**A crystal with the target Fermi velocity among elemental crystals**

This section describes how I searched 9 elemental crystals for a Fermi velocity of 12.2 ×10⁵ m/s (within 0.3 ×10⁵ m/s), computing the Fermi velocity for each candidate in turn with WC in Quantum ESPRESSO 7.5.

The table below gives the volume per atom of every candidate, taken from earlier calculations.

| candidate | structure | volume per atom (Å³) |
|---|---|---|
| Ti | P6/mmm | 16.50 |
| Ir | fcc | 14.18 |
| Ru | hcp | 13.44 |
| Sb | Pm-3m | 29.02 |
| Sn | hcp | 26.23 |
| Rb | bcc | 88.17 |
| Cd | hcp | 21.11 |
| Ru | fcc | 13.46 |
| Nb | bcc | 17.63 |

To choose among the candidates, I relied on earlier results for elemental crystals: in these, the Fermi velocity is mostly higher where the volume per atom is larger. Starting with Nb, I obtain 5.7 ×10⁵ m/s. Since the result falls short of the target, the next candidate has a larger volume per atom. I took Sb (29.02 Å³) and obtained 15.8 ×10⁵ m/s. A straight line through the last two results puts the target at a volume per atom of about 24.96 Å³. Of the remaining candidates, Sn comes nearest (26.23 Å³), and it gives 12.3 ×10⁵ m/s. This crystal is therefore the one I was looking for.